# The density of crystals that contain germanium and the search for a given value

I searched 16 crystals that contain germanium for a density of 3.2 g/cm³, allowing 0.3 g/cm³. The calculations were made with r2SCAN in VASP, one candidate after another. Each candidate's mean atomic mass, known in advance, is given below:

| candidate | structure | mean atomic mass (u) |
|---|---|---|
| Si2Ge3Sn3 | Cm | 78.8 |
| Ge7Pb5 | C2 | 128.7 |
| Hf2SiGeO8 | Cmm2 | 48.8 |
| BeGeTeC | I2_12_12_1 | 55.3 |
| Zn2Si2GeO8 | C2/m | 29.8 |
| Cr3Ge | Cu3Au type | 57.2 |
| Cu2GeS3 | Cm | 49.3 |
| ScAgGe | P-62m | 75.2 |
| TaSiGe | P3_212 | 93.9 |
| Si2Ge3Sn | Pmn2_1 | 65.5 |
| Ga2Pt6Ge | P-6 | 153.6 |
| ZnAl2GeO6 | P4/mmm | 28.8 |
| ZrTaSiGe | Pmm2 | 93.2 |
| Ge3Sn | Fm-3m | 84.1 |
| Si3GeC2 | Cm | 30.2 |
| Ca3GeO | Imma | 41.8 |

To choose the next candidate, I relied on earlier results for crystals that contain germanium: those with a higher mean atomic mass mostly show a higher density.

The first candidate was Cu2GeS3, for which the density came out as 4.4 g/cm³. As the value was too high, I moved to Ca3GeO, whose mean atomic mass of 41.8 u is lower. It gave 3.3 g/cm³. The search can stop here, as this crystal matches the target value, 3.2 g/cm³.